### Volume per atom across crystals that contain oxygen: finding a suitable candidate

The task is to find which of 8 crystals that contain oxygen has a volume per atom of 18.008 Å³, within 0.300 Å³. The volume per atom is computed with r2SCAN in the unnamed plane-wave code, one candidate at a time.

The table below gives the known mean atomic mass of each candidate.

| candidate | structure | mean atomic mass (u) |
|---|---|---|
| YBiO4 | C2/c | 60.31 |
| BaSrHfTiO6 | Pmm2 | 54.73 |
| Cs2Ge2O3 | R-3m | 65.58 |
| Ce3HfO8 | P4/mmm | 60.57 |
| NaAu7O4 | C2/m | 122.15 |
| Cu2Ag2TeO6 | C2/m | 51.49 |
| Li2CrO4 | Cmcm | 18.55 |
| AlInO3 | R3m | 37.96 |

Among crystals that contain oxygen, a higher mean atomic mass has mostly gone with a larger volume per atom in earlier results, and this guides which candidate to try next. We start with Ce3HfO8. It gives 12.711 Å³. Too low. We move to a crystal with a higher mean atomic mass, namely NaAu7O4 (122.15 u), which gives 17.860 Å³. That meets the requirement, and this crystal is the one the search was after. The search took two runs.